**Screening of films with (11-20) faces for a given ionisation energy**

Task: find which of 11 films with (11-20) faces has an ionisation energy of 4.722 eV, within 0.060 eV. The ionisation energy is calculated for one candidate at a time with PBEsol in VASP. Earlier calculations give the following values of band gap for the candidates.

| candidate | crystal structure | film | band gap (eV) |
|---|---|---|---|
| MgGeN2(11-20) | R-3m | 5.9 Å | 0.8 |
| Al2GaSb3(11-20) | P3m1 | 10.9 Å | 0.4 |
| SiSn(11-20) | wurtzite | 8.5 Å, H-capped | 1.5 |
| CdPb4Te4S(11-20) | R3m | 8.8 Å | 1.0 |
| GeSiC2(11-20) | R3m | 4.7 Å, H-capped | 2.7 |
| LiAlO2(11-20) | R-3m | 14.0 Å | 3.6 |
| MgZnSeS(11-20) | P3m1 | 7.9 Å | 2.6 |
| NaBiSeS(11-20) | R3m | 4.1 Å | 2.1 |
| Al4InSb5(11-20) | R3m | 8.8 Å | 0.7 |
| AlGaIn2O6(11-20) | R-3 | 5.3 Å | 1.5 |
| Al4GaAs2P3(11-20) | R3m | 7.9 Å | 1.1 |

Earlier results for films with (11-20) faces show that those with a larger band gap mostly have a higher ionisation energy. This guides the choice of candidates.

Run 1: Al4InSb5(11-20), 4.838 eV. Since the result is above target, Al2GaSb3(11-20) is chosen for its smaller band gap of 0.4 eV. It gives 4.741 eV. This is the crystal that was looked for, and the search ends.